## A target band gap among crystals that contain zinc

Which of 10 crystals that contain zinc has a band gap of 2.685 eV, within 0.100 eV? To find out, we calculate the band gap with mTASK in VASP for one candidate after another. All crystal structures were first relaxed with HSE06, and the calculations were then done on those structures.

Each candidate's mean atomic mass is known in advance and appears in the table below.

```
candidate	mean atomic mass (u)
Zn3P2 (P4_2/nmc)	52
Zn2SiO4 (Cmmm)	32
Zn2GeO4 (Cmmm)	38
ZnBeTeSe (Pmm2)	70
ZnCdSn2O6 (R3)	51
ZnAlPS (R3m)	39
ZnS (wurtzite)	49
ZnSnO3 (R3c)	46
ZnSnO3 (R-3)	46
Cu2ZnSnS4 (I-4)	55
```

In earlier results for crystals that contain zinc, the band gap was mostly smaller when the mean atomic mass was higher. The next candidate is chosen with this in mind. For the first candidate, ZnS, the band gap comes out as 4.143 eV. The result lies above the target, so the search moves to a higher mean atomic mass. ZnBeTeSe, at 70 u, gives 2.677 eV. So this is the crystal that was looked for, and no further candidates need to be checked.